Matching a wanted minimum direct gap within crystals of three elements

To find which of 10 crystals of three elements reaches a minimum direct gap of 6.1 eV (within 0.2 eV), I ran vdW-DF-cx in Quantum ESPRESSO 7.5 on one candidate after another. I took the crystal structures from an earlier relaxation with PBE and did not relax them again.

The table below gives the known mean atomic mass of each candidate.

```
candidate  structure  mean atomic mass (u)
Pb2TeSe         R-3m                   155
YIn3N4          C2/m                    61
YGaN2             Cm                    47
Sc2In3N5        R-3m                    50
NaScF4          R-3m                    24
KBrO3            R3m                    33
CsNaF2          R-3m                    48
GeSnSe2          R3m                    87
Si5GeC4          I-4                    26
Zr3HfS8           P1                    59
```

Earlier results for crystals of three elements suggest that the minimum direct gap is mostly smaller when the mean atomic mass is higher. That guided my choice.

1. The first run, on CsNaF2, gives 5.6 eV.
2. That is too low. The next candidate has a lower mean atomic mass. It is KBrO3, at 33 u, and it gives 3.9 eV.
3. That result for KBrO3 goes against the trend, so the mean atomic mass alone doesn't decide it. I continued from this point. To bring the value up, NaScF4 is chosen for its lower mean atomic mass (24 u). Result: 6.2 eV.

So this is the crystal I was looking for.